Matching a desired band gap within a set of crystals of 5 elements

This section shows how to search a set of 8 crystals of 5 elements for a band gap of 1.388 eV, within 0.050 eV. The band gap of each candidate is calculated in turn with LDA in CP2K. These calculations start from crystal structures that had been relaxed with PBE. Before we begin, we collect the known values of mean atomic mass for all candidates in a table.

<table>
<tr><th>candidate</th><th>structure</th><th>mean atomic mass (u)</th></tr>
<tr><td>CrAgMoBiO8</td><td>I-4</td><td>49.40</td></tr>
<tr><td>AlGaIn3As3N2</td><td>Cm</td><td>69.39</td></tr>
<tr><td>YScAlIn2N5</td><td>Imm2</td><td>46.05</td></tr>
<tr><td>Mg2AlGaIn2O8</td><td>Pm</td><td>35.92</td></tr>
<tr><td>Sc2AlGaIn2N6</td><td>Pm</td><td>41.69</td></tr>
<tr><td>Cs2SnPbICl5</td><td>Pmmm</td><td>89.59</td></tr>
<tr><td>LaZnTlMoO6</td><td>F-43m</td><td>60.06</td></tr>
<tr><td>Y2ScAl2In3N8</td><td>Cmm2</td><td>45.83</td></tr>
</table>

Among crystals of 5 elements, a higher mean atomic mass has mostly gone together with a smaller band gap in earlier results. This helps us decide which candidate to try next.

We begin with AlGaIn3As3N2. Its band gap comes out as 0.000 eV.

Since the value is too low, the next candidate should have a lower mean atomic mass. We take Mg2AlGaIn2O8 (35.92 u) and find 1.964 eV.

The last two results define a straight line, which reaches the target at a mean atomic mass of approximately 45.74 u. The remaining candidate nearest to this is Y2ScAl2In3N8, with 45.83 u, and it gives 0.183 eV.

If we draw a straight line through the last two results, we expect the target near a mean atomic mass of 39.13 u. The closest remaining crystal is Sc2AlGaIn2N6 (41.69 u), which yields 1.402 eV.

Its value matches the target of 1.388 eV within the tolerance, so this crystal is the one we sought.